Among 13 crystals that contain germanium, a crystal with a minimum direct gap of 7.09 eV, within 0.30 eV, is sought. Each minimum direct gap comes from a GLLB-SC calculation in GPAW 26.7.0, done one candidate after another. Relaxation of the structures had been done with PBEsol in advance.

Each candidate's mean atomic mass is known beforehand and shown in the table below.

| candidate | mean atomic mass (u) |
|---|---|
| SiGeO4 (Pc) | 27.45 |
| SiGe5 (Imm2) | 65.21 |
| SiGeN2O (Cm) | 28.95 |
| GeSnSe4 (I-4) | 84.54 |
| Li8GeO6 (R-3) | 14.94 |
| Al2GeSnO6 (R3) | 34.13 |
| HfSi4GeN8 (F-43m) | 33.97 |
| SiGe5C6 (P31m) | 38.61 |
| Si2GeN4 (Cc) | 26.40 |
| LiTaGeO5 (C2/c) | 42.56 |
| SiGe5Sn3C9 (P31m) | 47.53 |
| Ge3Te2S (Cm) | 84.19 |
| ZrGe3O8 (C222) | 36.43 |

For crystals that contain germanium, earlier results indicate that the minimum direct gap is mostly smaller where the mean atomic mass is higher, which informs the choice of candidate. Starting with Si2GeN4, the minimum direct gap comes out as 5.42 eV. Li8GeO6 follows, as its mean atomic mass of 14.94 u is lower and the last result was too low. The result is 7.22 eV. Here the result falls within the tolerance, identifying this crystal as the one looked for.